Our target is a mean nearest-neighbour distance of 2.8195 Å for GaInTe2 (I4/mcm), within 0.0020 Å. We vary the biaxial strain in the (110) plane and calculate each setting with HISS in the unnamed plane-wave code. We restrict the search to -2, -1, 0, +1 and +2 %, since these are the only settings at which a run is possible.

Our first setting is -2 %. It gives 2.7954 Å.

So far the result is too low. We know that stretching a crystal usually moves its atoms apart. This points us to -1 %, and the run there gives 2.8079 Å.

A straight line through the last two runs reaches the target at about -0.1 %. The nearest available setting is 0 %, which gives 2.8201 Å.

This is within the tolerance, so the search stops here.

The following table gathers each of these runs in the sequence we performed them.

| strain (%) | mean nearest-neighbour distance (Å) |
|---|---|
| -2 | 2.7954 |
| -1 | 2.8079 |
| 0 | 2.8201 |